## Dependence of the mean nearest-neighbour distance of SrCaZr2O6 (Imm2) on pressure

Target: a mean nearest-neighbour distance of 2.0919 Å ± 0.0030 Å for SrCaZr2O6 (Imm2). Parameter varied: pressure. Method: LDA, VASP 6.6.1. Calculations can be carried out at the following settings only: 0, 5, 10, 15 and 20 GPa.

First setting: 0 GPa. Result: 2.1299 Å.
The current result is too high. It is known that pressure usually brings the atoms closer together, so the search moves to 5 GPa, where the value is 2.1107 Å.
Drawing a straight line through the two latest results puts the target near 9.9 GPa, so the next run is at 10 GPa. It gives 2.0938 Å.
This is within the tolerance, and the search ends.

Each of the runs described is set out in the table that follows, in the order performed.

```
pressure (GPa)  mean nearest-neighbour distance (Å)
0                                            2.1299
5                                            2.1107
10                                           2.0938
```